Screening of crystals that contain fluorine by electronic permittivity

Target for this search: an electronic permittivity of 5.4, within 0.1, among 14 crystals that contain fluorine. The candidates are calculated one by one with PBEsol in VASP. The candidates and their minimum direct gap, as obtained in earlier calculations, are as follows.

```
candidate,minimum direct gap (eV)
LiF (wurtzite),7.59
AlTlF4 (P4/mmm),4.27
NaPF6 (Fm-3m),7.23
Ca2CdSe2F2 (P-4m2),1.97
BaLiF3 (cubic perovskite),6.61
AgBiF4 (Pmn2_1),2.12
NaMgF3 (cubic perovskite),6.46
K2HgF4 (I4/mmm),3.34
LaOF (R-3m),4.24
Li2PtF6 (P4_2/mnm),2.45
KNaGeF6 (F-43m),5.95
CaF2 (Pnnm),6.80
ZnTlF3 (cubic perovskite),3.91
CsNaF2 (P4/mmm),4.14
```

For crystals that contain fluorine, previous results indicate that the electronic permittivity is mostly lower when the minimum direct gap is larger. This is used to order the candidates.

For CaF2, the first candidate, the calculation gave 2.1.

The value lies below the target. The next calculation was for Ca2CdSe2F2, which has a smaller minimum direct gap (1.97 eV), and the result was 5.4.

This identifies the crystal in question, and no further candidates were examined.